# Crystals that contain chlorine with a chosen volume per atom

This entry searches 11 crystals that contain chlorine for one with a volume per atom of 32.127 Å³, within 0.600 Å³. Each candidate is calculated in turn with r2SCAN in VASP.

The mean atomic mass of each candidate is already known and listed below.

```
candidate    structure  mean atomic mass (u)
In4Br3Cl            Cm                  91.8
MgZn3Cl8          Immm                  42.0
MgCuPCl         P4/mmm                  38.6
RbS3Cl             R3m                  43.4
Rb2KAsClF5        I4mm                  41.5
Cs2Sr2BrCl5     I4/mmm                  69.8
KClO3              R3m                  24.5
CsCdBrCl2       P4/mmm                  79.2
K2NaAsCl6        Fm-3m                  38.9
KSrCl3          P4/mbm                  46.6
NaBCl4            Cmcm                  29.3
```

In earlier results for crystals that contain chlorine, the ones with a higher mean atomic mass mostly had a larger volume per atom as well. This serves as a guide for the search.

A first calculation for MgZn3Cl8 yields a volume per atom of 21.214 Å³. That is too low, so the next candidate has a higher mean atomic mass: CsCdBrCl2, with 79.2 u. It gives 30.760 Å³. A straight line through the last two results puts the target at a mean atomic mass of about 84.5 u. Of the candidates left, In4Br3Cl comes nearest, at 91.8 u, and gives 31.937 Å³. That is close enough to 32.127 Å³, which makes this the crystal the search was after.